Control of the mean nearest-neighbour distance of NaMgSb (P4/nmm) by the share of Na replaced by K

Calculations with PET-OMAD-S in UPET are used to find the share of Na replaced by K that brings the mean nearest-neighbour distance of NaMgSb (P4/nmm) to 3.13 Å, within 0.01 Å. Calculations are available only at the following settings: 0, 25, 75 and 100 %.

At 25 %, the first run yields 3.02 Å.

The value is too low. With only one run the direction is unknown, so a second run follows at 75 %, giving 3.11 Å.

Moving further in the same direction, the run at 100 % gives 3.13 Å.

With this value inside the tolerance, the search is complete after three runs.